The aim is to find the strain along [001] under uniaxial stress at which CsCoCuS2 (I-4m2) has a volume per atom of 20.63 Å³ within 0.03 Å³, using PBEsol calculations in GPAW. Runs are available only at 0, +1.5, +3 and +4.5 %.

At 0 %, the starting point, the result is 20.31 Å³. The current value is too low, and stretching a crystal usually gives it more volume. This points to +1.5 % as the next setting. It gives 20.47 Å³. A linear estimate from the last two runs puts the target near +3.0 %. The closest setting available is +3 %, and it yields 20.64 Å³. The value falls inside the tolerance, and the search ends here.